The question was which of 9 crystals of space group P-43m that contain phosphorus had a formation energy of -0.453 eV/atom, within 0.020 eV/atom. The formation energy was calculated with PET-OMat-S+D3(BJ) in UPET, one candidate at a time. For each candidate, the volume per atom was available from previous calculations, as the table shows.

| candidate | volume per atom (Å³) |
|---|---|
| Al4Sb3P | 26.64 |
| In4As3P | 27.82 |
| Al4AsP3 | 20.85 |
| In4SbP3 | 27.79 |
| In4AsP3 | 26.30 |
| In4Sb3P | 32.56 |
| In4BiP3 | 28.48 |
| Ga3InP4 | 21.47 |
| Ga4As3P | 22.23 |

For crystals of space group P-43m that contain phosphorus, earlier work had found that the formation energy tended to be higher when the volume per atom was larger. This served as a guide in choosing candidates.

A first calculation, for In4SbP3, gave a formation energy of -0.109 eV/atom. Too high a value led to Ga3InP4, whose volume per atom of 21.47 Å³ was smaller. The calculation gave -0.330 eV/atom. As the value was above the target, Al4AsP3 was calculated next, having a smaller volume per atom, 20.85 Å³. It gave -0.532 eV/atom. After three runs, the search was brought to a close with no crystal found. The results gathered up to that point, read according to the guiding rule, placed the volume per atom of the sought crystal between 20.85 Å³ and 21.47 Å³. No remaining candidate had a value in that interval, and the closest result had been -0.532 eV/atom for Al4AsP3.